## Required strain along [110] under uniaxial stress for a target volume per atom in TiNi4As2 (P4_2/mnm)

The volume per atom of TiNi4As2 (P4_2/mnm) depends on the strain along [110] under uniaxial stress. Target: 12.535 Å³, tolerance 0.010 Å³. Each run is a PBEsol calculation in VASP 6.6.1. The run grid is fixed at -1.5, 0, +1.5 and +3 %. Points between these settings cannot be run.

Run 1 at 0 % gives 12.508 Å³. The value so far is too low. Since stretching a crystal usually gives it more volume, the next setting is +1.5 %. It gives 12.575 Å³. No setting meets the tolerance. The target 12.535 Å³ lies between the results for 0 % and +1.5 %, two neighbouring settings. Neither is close enough. The nearest is 0 %, with 12.508 Å³. A straight line between the two results reaches the target at about +0.6 %.